The question: at which strain along a shortest lattice vector under uniaxial stress does the work function of WMoTe4 (single layer) reach 4.47 eV, within 0.01 eV? We answer it with PBEsol calculations in the unnamed code. Only -2, -1, 0, +1 and +2 % can be used as settings.

First run: -1 %. Result: 4.41 eV. Too low. With one point the direction is unclear. A second run at +1 % gives 4.54 eV. A straight line through the last two runs reaches the target at about -0.1 %. The nearest available setting is 0 %. It gives 4.47 eV. The result lies within the tolerance, so the search is over.